The question here is which pressure gives CdF2 (fluorite) an elastic constant C12 of 89.40 GPa, within 2.00 GPa. I calculated it with PBEsol in VASP 6.6.1. The only settings available for runs are 0, 2.5, 5 and 10 GPa.

I began with 2.5 GPa and got 84.99 GPa.

Too low so far. With only one point the direction is unclear, so the second run is at 0 GPa, giving 73.41 GPa.

I reversed direction and ran 5 GPa, which gives 96.57 GPa.

I stopped here without a setting that works. The neighbours 2.5 GPa and 5 GPa give results on either side of 89.40 GPa, and neither falls within the tolerance. 2.5 GPa comes closest with 84.99 GPa. Interpolating linearly between them gives about 3.5 GPa.

For reference, I have collected all of these runs below in the order I ran them.

```
pressure (GPa)  C12 (GPa)
2.5                 84.99
0                   73.41
5                   96.57
```